This part of the data set asks which of 8 crystals of three elements has an effective electron mass of 0.15 mₑ, within 0.03 mₑ. The effective electron mass is calculated for one candidate at a time with PBEsol in SIESTA. Structural relaxation was done beforehand with r2SCAN, and the values here were calculated on those structures. The following table collects the band gap of the candidates, as found in earlier calculations.

| candidate | structure | band gap (eV) |
|---|---|---|
| Ga2CdSe4 | I-4 | 1.484 |
| YInN2 | I4_1/amd | 1.191 |
| Sc3GaO6 | R3 | 4.211 |
| ZrHfO4 | Pmmn | 4.125 |
| ScNbO4 | Cmmm | 1.996 |
| Lu3GaO6 | R3 | 3.710 |
| Li2PbF6 | P321 | 3.280 |
| ScBiO3 | R3m | 0.996 |

Among crystals of three elements, earlier results suggest that a larger band gap mostly goes with a larger effective electron mass. The search uses this to choose the next candidate.

1. The first candidate is Lu3GaO6, and its effective electron mass comes out as 0.35 mₑ.
2. That is above the target. The next candidate therefore has a smaller band gap: Li2PbF6, at 3.280 eV, which gives 0.93 mₑ.
3. The result for Li2PbF6 moved away from the target, against the rule of thumb. So the band gap is not all that counts, and the search continues. To bring the result down, the search picks a crystal with a smaller band gap: Ga2CdSe4 (1.484 eV). It gives 0.14 mₑ.

It matches the target of 0.15 mₑ, so the search ends here.